To determine the biaxial strain in the (001) plane at which BaTiO3 (cubic perovskite) attains a density of 5.928 g/cm³, within 0.010 g/cm³, a series of PET-OMAD-S calculations was carried out in UPET. Calculations are available only at 0, +1, +2 and +3 %, so the search is confined to these settings.

The search begins at +1 %, where the value is 6.088 g/cm³. It is known that stretching a crystal usually lowers its density. As the result so far was too high, the search continued with +3 %, yielding 5.928 g/cm³. That result falls within the tolerance, which brought the search to an end.